**A chosen formation energy sought among crystals of space group Amm2**

The question was which of 11 crystals of space group Amm2 has a formation energy of -0.483 eV/atom, within 0.020 eV/atom. The formation energy was calculated with SOGGA in VASP, for one candidate at a time. The candidates are listed below together with their mean atomic mass, known from before.

```
candidate      mean atomic mass (u)
Cu2AgSn                       88.42
AlWSeS3                       64.33
Mn3Al2Re                      67.50
MnAl2Re3                     111.26
Cu2AuSn                      110.69
CdCu4HgSn2Te8                114.09
Hf3Ti3Si4                     79.14
NiCu2Sn                       76.12
Ni2Pd4Ge3                     84.55
Ni5PdGe3                      68.64
AlWSe3S                       79.97
```

Among crystals of space group Amm2, earlier results indicate that the formation energy is mostly higher where the mean atomic mass is higher. This served as a guide in the search. A value of -0.361 eV/atom was obtained for AlWSe3S, the first candidate. To bring the result down, Mn3Al2Re was taken next, as its mean atomic mass of 67.50 u is lower. It gave -0.261 eV/atom. The result for Mn3Al2Re moved away from the target, against the rule of thumb, so the mean atomic mass is not all that counts. The search was continued. To bring the result down, AlWSeS3 was taken next, as its mean atomic mass of 64.33 u is lower. It gave -0.480 eV/atom. This crystal is therefore the one that was looked for, and the search was ended there.